### Choice of a crystal with a prescribed band gap from crystals of space group I-4m2 that contain phosphorus

Among 10 crystals of space group I-4m2 that contain phosphorus, one with a band gap of 1.40 eV, within 0.20 eV, was sought by calculating candidates in sequence with GPAW and PW91. The geometry of each crystal comes from a prior relaxation with PBEsol.

For all candidates the mean atomic mass is known beforehand, as shown here.

| candidate | mean atomic mass (u) |
|---|---|
| Sc2AsPO8 | 27 |
| AlGa2P3 | 43 |
| Ga2SbAs2P | 74 |
| Ga2InAs2P | 73 |
| GaIn2P3 | 65 |
| GaB2P3 | 31 |
| Y2AsPO8 | 34 |
| AlGa2As2P | 58 |
| Y2AsPSe8 | 76 |
| Al2GaP3 | 36 |

For crystals of space group I-4m2 that contain phosphorus, earlier results indicate that the band gap is mostly smaller where the mean atomic mass is higher. I chose the candidates accordingly.

A first calculation for Y2AsPO8 gave 4.35 eV.

The value was too high. Ga2SbAs2P has a higher mean atomic mass (74 u) and gave 0.00 eV.

From the last two results, a linear estimate pointed to a mean atomic mass of about 61 u. Among the remaining candidates, AlGa2As2P was closest, with 58 u, and its result was 1.35 eV.

Its value matches the target of 1.40 eV within the tolerance, so this is the crystal I was looking for.